# Locating a desired band gap among crystals of four elements

This search covered 14 crystals of four elements and sought a band gap of 2.378 eV, within 0.200 eV. Each candidate was calculated individually with HSE06+D3 using VASP 6.6.1.

Values of the volume per atom from earlier calculations were available for all candidates and are given below.

| candidate | structure | volume per atom (Å³) |
|---|---|---|
| In4Sb4Se3S | Cm | 33.3 |
| Zr2Sn2SeS7 | P3m1 | 23.7 |
| H4CSN2 | P-42_1m | 12.5 |
| SnH9C3Cl | P2_1/m | 12.1 |
| BiSbTe2Se | P2/m | 31.5 |
| Bi6Te3Se4S2 | P-1 | 30.4 |
| H2C5S2N2 | P2_1/c | 13.5 |
| Bi4TeSe3S2 | Cm | 29.0 |
| AlSnPS | P3m1 | 24.7 |
| PbH9C3Cl | P2_1/m | 12.0 |
| Ga2Bi2Te3S3 | Pm | 26.9 |
| ZrHfTi2S8 | P-1 | 21.1 |
| In2Bi2Te3S3 | Pm | 29.1 |
| HC4BrN | P-1 | 14.2 |

Earlier results for crystals of four elements showed that those with a larger volume per atom mostly had a smaller band gap. This trend guided the choice of candidates. For SnH9C3Cl, calculated first, the band gap came out as 6.050 eV. To lower the result, we selected Bi4TeSe3S2, whose volume per atom of 29.0 Å³ was larger, and obtained 0.812 eV. Drawing a straight line through the last two results gave an estimated volume per atom of about 23.9 Å³. The closest remaining candidate was Zr2Sn2SeS7, with 23.7 Å³, which gave 1.476 eV. A linear estimate from the last two results indicated a volume per atom of about 16.5 Å³. The nearest remaining candidate, HC4BrN (14.2 Å³), yielded 2.281 eV. This crystal was accordingly the one sought, and no further candidates were examined after four runs.